Using PET-OMat-S in UPET, we will calculate the Young's modulus of 16 crystals that contain boron one by one until we find one at 91.17 GPa, allowing a deviation of 10.00 GPa. The table below collects the formation energy for all candidates, known from earlier calculations.

```
candidate,formation energy (eV/atom)
GaB2Sb2As (P3m1),0.335
FeCoNi6B4 (Amm2),-0.253
Al2InB3SbAs5 (Cm),0.091
Ta3VB4 (Pm),-0.788
ScIn3B3 (R3m),0.452
Ga2MoB2 (Imm2),0.170
Fe3OsB4 (Pm),-0.244
Li2InBS4 (I-4),-0.860
LuFe2B2C (I4/mmm),-0.409
Ni2BC (C2/m),0.172
Ta2Nb2WB5 (R-3m),-0.552
FePtB2 (Amm2),-0.082
Hf3VB4 (Pm),-0.702
YB2 (P6/mmm),-0.575
FePdB2 (Imma),-0.089
TiFeB2 (Pmn2_1),-0.630
```

What do earlier results for crystals that contain boron tell us? Mostly, a higher formation energy goes together with a lower Young's modulus, and we will let this guide the choice.

As a first try, Ni2BC gives 190.90 GPa. The value lies above the target. A crystal with a higher formation energy is therefore next: ScIn3B3, whose formation energy is 0.452 eV/atom. It gives 96.66 GPa. Here we have found the crystal we wanted, after two runs.